Selecting among crystals of space group Pmm2 by maximum zone-centre phonon frequency without LO shift

The candidates are 11 crystals of space group Pmm2, and the target is a maximum zone-centre phonon frequency without LO shift of 759 cm⁻¹, within 20 cm⁻¹. Calculations with SevenNet-l3i5 in SevenNet treat them one at a time.

For each candidate, the mean nearest-neighbour distance is known from earlier calculations and appears in the following table.

```
candidate,mean nearest-neighbour distance (Å)
ZrPd6Mo,2.7659
Ba2TiSnO6,2.1564
BaZr2GeO6,2.1394
InBSbP,2.1964
MnCoNi6,2.4638
SrHfTiSnO6,2.0467
Cu3Ag3Sn2,2.7843
SrHfTiPbO6,2.0811
Sr2TiSnO6,2.1112
Ca2TiSnO6,2.0329
BaHf2SnO6,2.1721
```

Within crystals of space group Pmm2, those with a larger mean nearest-neighbour distance have mostly shown a lower maximum zone-centre phonon frequency without LO shift in earlier results, and the selection follows this rule.

BaZr2GeO6 comes first and gives 680 cm⁻¹. With the result below the target, the search moves to a smaller mean nearest-neighbour distance and takes SrHfTiSnO6 (2.0467 Å), which gives 738 cm⁻¹. Since the result falls short of the target, the next choice is Ca2TiSnO6, whose mean nearest-neighbour distance of 2.0329 Å is smaller. It yields 751 cm⁻¹. With this result the crystal sought is found, and no further candidates are examined.